Among 12 crystals of three elements, a crystal with a Debye temperature of 101 K, within 10 K, was sought. Candidates were calculated one after another with PBEsol in VASP 6.6.1. Values of the mean nearest-neighbour distance, taken from earlier calculations, were available for all candidates and are listed below.

| candidate | structure | mean nearest-neighbour distance (Å) |
|---|---|---|
| MgCdS2 | P3m1 | 2.4698 |
| GaCuS2 | I-42d | 2.2757 |
| Cs2PdF6 | Fm-3m | 2.1999 |
| Ti2N2O | I4/mmm | 1.8803 |
| InAu2Pd | P4/mmm | 2.8708 |
| CuBTe2 | I-42d | 2.3462 |
| Ta2VMo3 | P4/mmm | 2.7128 |
| Cs3RbI4 | Pm-3m | 3.7872 |
| La3InO | Pm-3m | 2.7125 |
| NbMo3N4 | P-6m2 | 2.1603 |
| MgHgS2 | P3m1 | 2.4790 |
| NaAuTe | P6_3/mmc | 2.9160 |

Among crystals of three elements, a larger mean nearest-neighbour distance had mostly gone with a lower Debye temperature in earlier results, and the candidates were chosen accordingly.

La3InO was calculated first and gave 267 K. The value lay above the target. NaAuTe, with a larger mean nearest-neighbour distance of 2.9160 Å, was calculated next and gave 153 K. A result that high called for a larger mean nearest-neighbour distance. The next candidate, Cs3RbI4, with a mean nearest-neighbour distance of 3.7872 Å, gave 97 K. With this result, the crystal that had been sought was found after three runs.